This workflow looks for the biaxial strain in the (001) plane that brings the mean nearest-neighbour distance of Ba4FeNiO8 (Pc) to 2.079 Å, allowing a deviation of 0.001 Å, and answers the question with CHGNet 0.3.0 calculations in the chgnet package. Calculations are limited to a fixed set of settings, namely 0, +0.75, +1.5 and +2.25 %.

The first run, at +0.75 %, gives 2.068 Å. The latest result is too low. The next setting is taken from the side indicated by the fact that stretching a crystal usually moves its atoms apart, so the search proceeds to +2.25 %, where the value is 2.080 Å.

The value is close enough to the target, and the workflow ends the search at this point. If the results are interpolated, exactly 2.079 Å corresponds to a setting of about +2.125 %.